Finding a crystal with a target electron affinity among films with (110) faces

We look for an electron affinity of 1.15 eV, within 0.08 eV, among 16 films with (110) faces, calculating one candidate at a time with PBE in SIESTA. Each candidate's band gap is known from earlier calculations and is shown below.

```
candidate       crystal structure                    film  band gap (eV)
Mg2CdO3(110)               I4/mmm                   6.7 Å           1.40
Si(110)                   diamond        15.5 Å, H-capped           0.93
Al2SbP(110)                     –  8 Å, Sb at the surface           0.15
ZnTe(110)             zinc blende                  19.7 Å           1.43
YScInN3(110)                    –  10 Å, Y at the surface           0.72
CaS(110)                rock salt                  10.0 Å           1.94
AlP(110)                        –   8 Å, P at the surface           1.41
ScAlN2(110)                P4/mmm                   8.7 Å           1.37
TiSnSe4(110)                 Imma                   8.0 Å           0.22
GaSb(110)             zinc blende                  13.2 Å           0.48
Mg3Zn2O5(110)              I4/mmm                   4.3 Å           2.32
LiH(110)                rock salt                   9.9 Å           2.95
Ge(110)                      Ia-3         7.5 Å, H-capped           0.55
LiCuSi4N6(110)                  –  9 Å, Cu at the surface           2.53
ZnBeO2(110)                 I-42d                   6.1 Å           2.78
SiC(110)              zinc blende        12.3 Å, H-capped           1.83
```

Earlier results show a rule for films with (110) faces: if the band gap is larger, the electron affinity is mostly smaller. The choice follows this rule. We start with LiCuSi4N6(110). Its electron affinity comes out as 2.73 eV. The result is above the target, so we move to a larger band gap. The crystal LiH(110), at 2.95 eV, gives 1.12 eV. This is the crystal we were looking for.